# Tuning the volume per atom of Ti2Si3Ge (C2) by share of Si replaced by Ni

Search for the share of Si replaced by Ni that brings the volume per atom of Ti2Si3Ge (C2) to 13.9 Å³, within 0.1 Å³, using PBEsol calculations in the unnamed code. The available settings are 0, 33.3, 50, 83.3 and 100 %. No runs are possible between or beyond them.

First run at 0 %: 14.2 Å³. An end setting was used first and its value is too high. Only one side is left to search, and 50 % comes next, with 13.7 Å³. From a linear estimate the target lies at about 30 %. The run at 33.3 %, as near as is available, gives 13.9 Å³. This is close enough to 13.9 Å³, so the search ends here, after three runs.